Tuning the volume per atom of In2NiAgAu (P3m1) by share of Ni replaced by Cu

I want the share of Ni replaced by Cu at which the volume per atom of In2NiAgAu (P3m1) reaches 20.196 Å³, within 0.030 Å³. I calculate it with PET-OMat-S in UPET 0.3.1. Runs are possible at 0, 33.3, 66.7 and 100 % only.

The first run, at 33.3 %, gives 19.777 Å³. Too low. One run does not show which way to go, so I try 66.7 %. It gives 19.979 Å³. Right direction, but not far enough. I go on to 100 %. It gives 20.192 Å³. That is within the tolerance, so I stop here.